## Finding the biaxial strain in the (0001) plane that gives CdZnS2 (P3m1) a chosen volume per atom

For CdZnS2 (P3m1), the task is to locate the biaxial strain in the (0001) plane that gives a volume per atom of 23.407 Å³, with a tolerance of 0.060 Å³. The runs are done with Stillinger-Weber in LAMMPS 22 Jul 2025. We cannot choose the setting freely, because runs are possible only at 0, +1.5, +3 and +4.5 %.

We start at +3 % and obtain 22.974 Å³. Our current result is too low. We know from physics that stretching a crystal usually gives it more volume. This points to +4.5 % as the next setting, and the calculation gives 23.370 Å³. With this value inside the tolerance, the search is complete after two runs.